### Ru4Si3Ge (R3): choice of biaxial strain in the (0001) plane for a target density

The target is a density of 8.78 g/cm³ for Ru4Si3Ge (R3), with a tolerance of 0.03 g/cm³. The setting varied is biaxial strain in the (0001) plane. Each run is a PET-OMAD-S+D3(BJ) calculation in UPET. Only -1.5, 0, +1.5 and +3 % can be used as settings.

The first calculation is done at 0 %. It gives 9.13 g/cm³.

The value so far is too high. It is known that stretching a crystal usually lowers its density. The next setting is therefore +3 %. It gives 8.78 g/cm³.

That is within the allowed distance from 8.78 g/cm³. The search is complete.